**Selection of a crystal with a given density from crystals of space group P3m1**

Which of 12 crystals of space group P3m1 has a density of 10.821 g/cm³, within 0.200 g/cm³? The density is calculated with MACE-MPA-0 in MACE, one candidate at a time.

The candidates are listed below together with their known mean atomic mass.

| candidate | mean atomic mass (u) |
|---|---|
| Mg2Cd2TeS3 | 62.15 |
| Cd2Hg2SeS3 | 100.14 |
| ZrCdSeC | 73.65 |
| Al7Si7Ge2 | 33.17 |
| CdHgAsCl | 105.84 |
| Al2BN3 | 17.80 |
| Al2Ga4As5P | 61.54 |
| Ta4SnPbC4 | 109.78 |
| GeSnPbC | 102.64 |
| Cr3Mo3CN5 | 43.82 |
| AlGaIn2Sb4 | 101.67 |
| TiSnSe | 81.85 |

The choice is guided by earlier results for crystals of space group P3m1, in which the density is mostly higher where the mean atomic mass is higher. The first candidate is GeSnPbC, and its density comes out as 7.445 g/cm³. The value falls short of the target. Next, Ta4SnPbC4 is chosen for its higher mean atomic mass (109.78 u), and 10.907 g/cm³ is obtained. The target, 10.821 g/cm³, is met by this crystal, which is therefore the one sought.